Pressure as a handle on the band gap of SrS (rock salt)

Let's find, for SrS (rock salt), the pressure at which the band gap is 2.23 eV, allowing 0.01 eV either way. The calculations are done with LDA in FLEUR. For the structures, we used ones already relaxed with r2SCAN, a separate method from the one used here. Before guessing, remember that the setting can only be 0, 1.5, 3 and 4.5 GPa, because those are the runs we are able to do.

Starting with 4.5 GPa, the result is 2.13 eV.

Look at where we started: an end of the range, and the value was already too low. Only one direction is left, so we go to 1.5 GPa, which gives 2.24 eV.

So we are within the tolerance of the target and can stop here.

Between the runs, an interpolation puts exactly 2.23 eV at about 1.77 GPa.